For NiIrRu2 (P2/m), the pressure yielding a Fermi velocity of 4.04 ×10⁵ m/s to within 0.02 ×10⁵ m/s is sought. PBEsol calculations with VASP are used for this purpose. Calculations were restricted to 0, 5, 10 and 20 GPa.

The first run, at 0 GPa, gives 3.87 ×10⁵ m/s.

The value from the first run at an extreme setting was found to be too low, which left settings on one side only. 5 GPa was taken next and gave 3.95 ×10⁵ m/s.

The target is estimated at roughly 10.6 GPa by a straight line through the last two points. The calculation is performed at the nearest available setting, 10 GPa, giving 4.03 ×10⁵ m/s.

The tolerance is therefore satisfied, and the search was completed after three runs.

The calculations described above are collected below, ordered as they were performed.

| pressure (GPa) | mean Fermi velocity (×10⁵ m/s) |
|---|---|
| 0 | 3.87 |
| 5 | 3.95 |
| 10 | 4.03 |